### Choosing the shear strain between [100] and [010] for a set minimum direct gap in MgZrTiO5 (Amm2)

This search looks for the shear strain between [100] and [010] that gives MgZrTiO5 (Amm2) a minimum direct gap of 3.601 eV ± 0.004 eV. The runs are made with r2SCAN in GPAW. The available settings are limited to 0, +1.5, +3 and +4.5 %.

The first run is at 0 % and gives 3.631 eV. At the extreme setting of the first run, the value is too high. This leaves settings on one side only. The search moves to +3 %. It gives 3.604 eV. This lies within the tolerance. The search ends after two runs.